Density of YCuO2 (R-3m) as a function of share of Y replaced by In

At which share of Y replaced by In does the density of YCuO2 (R-3m) reach 6.41 g/cm³, within 0.07 g/cm³? Calculations with PBEsol in the unnamed code answer this. The available settings are limited to 0, 33.3, 66.7 and 100 %.

The first run, at 0 %, gives 5.09 g/cm³. The starting setting lay at the limit of the range, and its value was below the target. All remaining candidates lay on one side of it. 66.7 % was tried next and gave 5.92 g/cm³. The change was in the right direction but too small. Going further, to 100 %, gives 6.40 g/cm³. The target of 6.41 g/cm³ is met within the tolerance, and the search is complete.

The runs described above are collected below in chronological order.

\begin{tabular}{lr}
\hline
share replaced (\%) & density (g/cm³) \\
\hline
0 & 5.09 \\
66.7 & 5.92 \\
100 & 6.40 \\
\hline
\end{tabular}